For Ba2TiTaO6 (P4/mmm), the strain along [001] under uniaxial stress is sought that brings the volume per atom to 13.310 Å³, within 0.009 Å³, using PBEsol calculations in Quantum ESPRESSO. The accessible settings are limited to 0, +0.8, +1.6 and +2.4 %.

At 0 %, the first run yields 13.131 Å³. So far the result is too low. Because stretching a crystal usually gives it more volume, the search moves to +1.6 %. The result there is 13.251 Å³. By a linear estimate the target lies at about +2.39 %. The run at +2.4 %, the nearest setting, gives 13.314 Å³. The result lies close enough to 13.310 Å³, within the tolerance, and the search is complete.